The aim was to find the share of N replaced by As that brings the volume per atom of AlIn2N3 (Cmc2_1) to 25.027 Å³, within 0.500 Å³. The calculations used PET-MAD-S 1.6 in UPET 0.3.1. Calculations are available only at 0, 33.3, 50, 83.3 and 100 %.

The starting point was 0 %, which gave 13.622 Å³.
Starting at the limit of the range, the first run gave too low a value. The remaining settings all lie on one side of it. Of these, 33.3 % comes next. Its run gives 16.857 Å³.
The direction was right, but the step too small. We therefore continued to 83.3 % and obtained 23.863 Å³.
The last run approached the target but did not reach it. The next run, further along at 100 %, yielded 26.461 Å³.
No available setting meets the tolerance. The results for 83.3 % and 100 %, two adjacent settings, lie on either side of 25.027 Å³. The better of these is 83.3 %, giving 23.863 Å³. Interpolating linearly between them, the target would be reached at about 91 %.